This search went through 16 crystals that contain germanium to find one with a Debye temperature of 408.94 K, within 20.00 K, with the Debye temperature obtained for each candidate in turn from PBEsol calculations in the unnamed plane-wave code. The table below gives the mean nearest-neighbour distance for each candidate, taken from calculations made earlier.

\begin{tabular}{lrr}
\hline
candidate & structure & mean nearest-neighbour distance (Å) \\
\hline
Si3Ge & R3m & 2.362 \\
ScGeBiTe4 & Cmme & 2.926 \\
Zn4SiGe3O12 & R3 & 1.874 \\
TaNiGe & P6\_3mc & 2.458 \\
GeSn & P2\_1 & 2.587 \\
Sc2GeSnO7 & Cm & 1.878 \\
Si3Ge & P3m1 & 2.366 \\
Si5Ge6Sn & C2 & 2.412 \\
SiGeSn4N8 & Pm & 1.893 \\
V2Si3Ge & Amm2 & 2.554 \\
Sc2Al4FeGe2 & I4/mmm & 2.541 \\
Ge11Sn & P3m1 & 2.477 \\
Si2Ge3SnN8 & Pm & 1.799 \\
Zn2Ge & antifluorite & 2.573 \\
LiAgGe & P6\_3/mmc & 2.666 \\
WSiGe & F222 & 2.621 \\
\hline
\end{tabular}

Earlier results for crystals that contain germanium showed that those with a larger mean nearest-neighbour distance mostly had a lower Debye temperature, and this guided the choice of candidates. The calculation for the first candidate, V2Si3Ge, gave 685.89 K. With the result too high, we chose LiAgGe, whose mean nearest-neighbour distance of 2.666 Å was larger. Its calculation gave 244.17 K. The last two results, joined by a straight line, suggested a mean nearest-neighbour distance of about 2.624 Å. The next run was therefore for WSiGe, at 2.621 Å, and gave 416.15 K. This crystal met the requirement, and no further candidates were checked.